The aim is to find the pressure at which HgCdTe2 (P-4m2) has a volume per atom of 34.4 Å³ (tolerance 0.1 Å³). Calculations were run with PBEsol in VASP. The available settings are limited to 0, 1, 2, 3 and 4 GPa.

At 1 GPa, the starting point, the result is 33.6 Å³.

It is known that pressure lowers the volume per atom. As the value at this point was too low, 0 GPa was chosen next and returned 34.4 Å³. At 0 GPa, with 34.4 Å³, the target of 34.4 Å³ is met. The search took two runs.